**Matching the minimum direct gap of TaNbO5 (Pmn2_1) to a target value through the strain along [001] under uniaxial stress**

At which strain along [001] under uniaxial stress does the minimum direct gap of TaNbO5 (Pmn2_1) come to 3.399 eV, within 0.020 eV? This is determined with r2SCAN in VASP. No settings other than -3, -1.5, 0, +1.5 and +3 % were considered in the runs.

Starting at +3 %, a value of 3.095 eV is obtained. Since the value at the extreme setting was already too low, the search is limited to the settings on one side. +1.5 % is tried next and gives 3.213 eV. A straight line through the last two runs reaches the target at about −0.9 %. The nearest available setting, −1.5 %, gives 3.398 eV. The target of 3.399 eV is met within the tolerance, and the search is stopped.